The question taken up next concerns ZrSi2O6 (C222): which pressure gives it a density of 2.704 g/cm³, to within 0.009 g/cm³? It is settled by calculations with PET-OMAD-S in UPET. Calculations are available at 0, 1.5, 3, 4.5 and 6 GPa and at no other settings.

At 1.5 GPa, the starting point, the result is 2.664 g/cm³. So far the result is too low. It is known that pressure raises the density, and this points the search toward 3 GPa. The value there is 2.705 g/cm³.

That is close enough to the target of 2.704 g/cm³, so no further run is needed. Between the calculated points, interpolation gives about 2.96 GPa as the setting for exactly 2.704 g/cm³.